I searched for the thickness of a film with (101) faces at which the calculated mean nearest-neighbour distance of Zr2Ni (I4/mcm) equals 2.49 Å within 0.01 Å. All runs used PBEsol in the unnamed code. Only a fixed set of settings could be run, namely 4, 6, 8 and 10 Å.

I began at 8 Å, which gave 2.59 Å.
The result lay above the target, and with only one run the direction was unclear. A run at 4 Å gave 2.49 Å.
With this value inside the tolerance, I ended the search, having made two runs.